The share of Sn replaced by Ge that brings the film height of Sn3SeS5 (single layer) to 3.052 Å ± 0.009 Å is sought, using PBE in Quantum ESPRESSO. The available settings are limited to 0, 33.3, 66.7 and 100 %. No other values can be run.

Starting at 0 % gives 3.108 Å.

The first run already used a setting at the end of the range, and its value came out too high. That leaves only the settings on one side of it, so the next run uses 33.3 %. It gives 3.052 Å.

With this result inside the tolerance, the search ends. It took two runs.